Using PBE in VASP 6.6.1, I calculated the density of states near the Fermi level for one candidate at a time, to find which of 8 crystals that contain iridium reaches 1.22 states/eV per atom within 0.04 states/eV per atom. The calculations used crystal structures that had previously been relaxed with LDA. The table below lists the mean atomic mass of each candidate, which was known beforehand:

| candidate | structure | mean atomic mass (u) |
|---|---|---|
| YIr2Si2 | I4/mmm | 105.90 |
| NiPt2IrSi2 | R-3m | 116.21 |
| CoIrRu | P3m1 | 117.41 |
| PdIrSiGe | Pm | 99.84 |
| Au2PtIr | P-6m2 | 195.31 |
| NiIrGe2 | Pmc2_1 | 99.04 |
| Pt3IrMo4 | Pmm2 | 145.16 |
| Al6CuIrMo | I4mm | 57.07 |

To choose the next candidate, I relied on earlier results for crystals that contain iridium: those with a higher mean atomic mass mostly show a higher density of states near the Fermi level.

The first candidate was NiPt2IrSi2, for which the density of states near the Fermi level came out as 0.60 states/eV per atom.

Since this falls short of the target, I turned to a crystal with a higher mean atomic mass, namely Au2PtIr (195.31 u), and obtained 1.24 states/eV per atom.

That result identifies the crystal I was looking for, and no further candidates were examined.